For CsSnBr3 (cubic perovskite), the question is which biaxial strain in the (001) plane brings the minimum direct gap to 0.38 eV within 0.01 eV. Calculations with PBEsol in GPAW 26.7.0 were used to find out. For this part of the report, the only settings that could be modelled were 0, +0.8, +1.6 and +2.4 %.

At 0 %, the first calculation gives 0.23 eV. The first run used the setting at one end of the available range, and the value it gave was too low. This meant that only the settings on one side of it were left to try, so the next run used +1.6 %, which gave 0.33 eV. A straight line through the last two runs reaches the target at about +2.40 %. The nearest available setting is +2.4 %, which gives 0.38 eV. This is close enough to 0.38 eV to meet the tolerance, and so the search ended.

All the calculations mentioned so far are collected in the table below, in chronological order.

```
strain (%),minimum direct gap (eV)
0,0.23
1.6,0.33
2.4,0.38
```